## Adjustment of the electron affinity of CdS (zinc blende) by thickness of a film with (110) faces

This entry records the search for the thickness of a film with (110) faces at which the electron affinity of CdS (zinc blende) reaches 3.869 eV, within 0.020 eV. Each run is a PBE0@PBE calculation performed in GPAW. The calculations start from structures that had already been relaxed at the PBEsol level. Calculations are available only at the following settings: 6.2, 8.3, 10.4 and 12.5 Å.

At 6.2 Å, the initial calculation yields 3.468 eV.

At the extreme setting used first, the value was too low. This leaves only the settings on one side to be tried. The run at 8.3 Å gives 3.695 eV.

The direction of the last step was correct, but its size was too small. Continuing in the same direction, the run at 12.5 Å gives 3.871 eV.

With this result inside the tolerance, the search is complete after three runs.